Target: an elastic constant C44 of 28.8 GPa, within 0.7 GPa, among 8 crystals of space group I-4. Each candidate is calculated in turn using PET-OMat-S in UPET. The volume per atom of each candidate, from earlier calculations, is listed below.

| candidate | volume per atom (Å³) |
|---|---|
| Cu2SiSnP4 | 19.74 |
| Li2InBS4 | 19.10 |
| TlFeAg2S4 | 23.62 |
| LiIn2AgSe4 | 28.02 |
| AgGe2BiP4 | 23.92 |
| Al4SeC2S | 16.12 |
| LiIn2AgS4 | 24.27 |
| LiIn2AgTe4 | 34.55 |

For crystals of space group I-4, earlier data link a larger volume per atom to a lower elastic constant C44 in most cases, and this steers the selection.

Candidate one is AgGe2BiP4: 15.2 GPa. That is too low. The next candidate has a smaller volume per atom: Cu2SiSnP4 (19.74 Å³), which gives 31.3 GPa. As the value is above the target, TlFeAg2S4 is chosen next for its larger volume per atom of 23.62 Å³. It yields 21.4 GPa. Search closed without a match. On the results so far and the rule guiding the search, the wanted crystal should have a volume per atom between 19.74 Å³ and 23.62 Å³, but none of the untried candidates falls within that range. The nearest result was that of Cu2SiSnP4, at 31.3 GPa.